**Searching crystals of three elements for a given effective electron mass**

This entry searches 11 crystals of three elements for one with an effective electron mass of 0.89 mₑ, within 0.02 mₑ. Each candidate is calculated in turn with r2SCAN in the unnamed code.

Here are the candidates together with their band gap, as found in earlier calculations.

```
candidate           band gap (eV)
HfSiO4 (Cmmm)                2.42
HgPbS2 (P-4m2)               0.76
MgHfO3 (P4/mbm)              2.74
TiGeO4 (P6_3mc)              4.85
Ag2PbO2 (I4_1/amd)           1.23
Na3LiH4 (Pm-3m)              4.11
GaAlN2 (Pmc2_1)              3.57
Si9Ge2Sn (P31m)              0.50
CsIBr2 (R-3m)                2.15
Zn2CdO3 (P3m1)               0.39
SrNb6O16 (Amm2)              2.20
```

As a guide, earlier results show that crystals of three elements with a larger band gap mostly have a larger effective electron mass.

The first crystal calculated is Si9Ge2Sn. Its effective electron mass is 0.28 mₑ.

The value falls short, so the search turns to Ag2PbO2, whose band gap is larger at 1.23 eV. Its result is 0.32 mₑ.

Since the result is below the target, a crystal with a larger band gap comes next. CsIBr2, at 2.15 eV, gives 0.88 mₑ.

That matches 0.89 mₑ within the tolerance, so this crystal is the one sought, found after three runs.